# Crystals of space group P3m1: locating a crystal with a prescribed Fermi velocity

From 16 crystals of space group P3m1, a crystal with a Fermi velocity of 1.03 ×10⁵ m/s, within 0.20 ×10⁵ m/s, was sought. Each candidate was calculated individually with PBE in ABINIT 10.8.3.

For all candidates, the mean atomic mass had been determined previously. The values are listed below.

```
candidate  mean atomic mass (u)
InBSb2                    92.29
GaAuO2                    74.67
AlInBiP                   95.44
Ge3Pb                    106.27
YCuTeO                    74.01
ZnHgBiBr                 138.71
InAuSb2                  138.83
YAgTeO                    85.09
AlCuO2                    30.63
InBAs2                    68.87
YAuTeO                   107.37
Nb2CN                     52.96
GaCuO2                    41.32
HfVC                      80.48
WMoN2                     76.95
TiWN                      81.90
```

Earlier results for crystals of space group P3m1 had shown a tendency for those with a higher mean atomic mass to have a higher Fermi velocity as well, and the search made use of this.

The first candidate was HfVC, for which the Fermi velocity came out as 2.19 ×10⁵ m/s.

As the last result was too high, the search moved to a lower mean atomic mass and took Nb2CN (52.96 u), giving 3.29 ×10⁵ m/s.

The rule of thumb failed for Nb2CN, whose result lay further from the target. The mean atomic mass alone was therefore not decisive, and the search went on. Since the value exceeded the target, the next candidate had a lower mean atomic mass. This was AlCuO2 (30.63 u), which gave 1.12 ×10⁵ m/s.

This crystal met the requirement, and the search ended after three runs.